# Searching crystals of three elements for a crystal with a chosen minimum direct gap

Which of 12 crystals of three elements has a minimum direct gap of 1.1 eV, within 0.2 eV? To find out, the minimum direct gap is calculated with PW91 in GPAW, one candidate at a time. Before these calculations, the crystal structures had been relaxed with a different method, r2SCAN. The following table gives the known mean atomic mass for every candidate.

| candidate | structure | mean atomic mass (u) |
|---|---|---|
| Rb2SnBr6 | Fm-3m | 85.45 |
| SiGeO4 | C222_1 | 27.45 |
| Zn2SeS | P3m1 | 60.45 |
| WPb2O5 | C2/m | 84.78 |
| Si5GeN8 | Pm | 23.22 |
| Si5Ge6Sn | Pm | 57.91 |
| AlIn3N4 | Cm | 53.43 |
| Ge2SnO6 | C2 | 40.00 |
| AlPO4 | C222_1 | 20.33 |
| ScInO3 | R32 | 41.55 |
| BaTeS2 | P-42_1m | 82.26 |
| AlPO4 | P3_121 | 20.33 |

For crystals of three elements, previous calculations show that those with a higher mean atomic mass usually have a smaller minimum direct gap, and the search makes use of this trend. The search starts with AlPO4 (P3_121), which gives 6.0 eV. Since the value is above the target, the search moves to a crystal with a higher mean atomic mass, namely BaTeS2 (82.26 u), which gives 1.2 eV. This result is close enough to the target of 1.1 eV, which makes this crystal the one sought.